Which of 14 crystals that contain lead has a minimum direct gap of 2.75 eV, within 0.09 eV? The minimum direct gap is calculated with LDA (VWN) in FLEUR, one candidate at a time. Before these calculations, all structures were relaxed with PBEsol. The table lists the mean atomic mass of each candidate, which is already known.

| candidate | mean atomic mass (u) |
|---|---|
| Pb2TeSe (R-3m) | 155 |
| CdPbSeS (R3m) | 108 |
| CaPbSb4O12 (P-31m) | 51 |
| PbSb2O6 (P-31m) | 61 |
| Ba2ZrPbO6 (P4/mmm) | 67 |
| SnPbO3 (cubic perovskite) | 75 |
| HfTiPb2O6 (P4/mmm) | 74 |
| HfPbO3 (cubic perovskite) | 87 |
| CsPbBrCl2 (P4/mmm) | 98 |
| PbTiO3 (I4/m) | 61 |
| CdPb2Te2S (P-3m1) | 136 |
| PbCl2 (fluorite) | 93 |
| PbTiO3 (R3m) | 61 |
| ZrTiPb2O6 (Pmm2) | 65 |

Among crystals that contain lead, a higher mean atomic mass has mostly gone with a smaller minimum direct gap in earlier results. The search uses this as a guide.

First, SnPbO3 is calculated, giving 2.37 eV. Too low. Next comes PbSb2O6, whose mean atomic mass is lower at 61 u, and it gives 2.31 eV. The result for PbSb2O6 moved away from the target, against the rule of thumb, so mean atomic mass is not all that counts. The search goes on. Since the result is too low, CaPbSb4O12 is chosen for its lower mean atomic mass (51 u). It gives 2.81 eV. This matches the target of 2.75 eV within the tolerance, and after three runs the crystal sought has been found.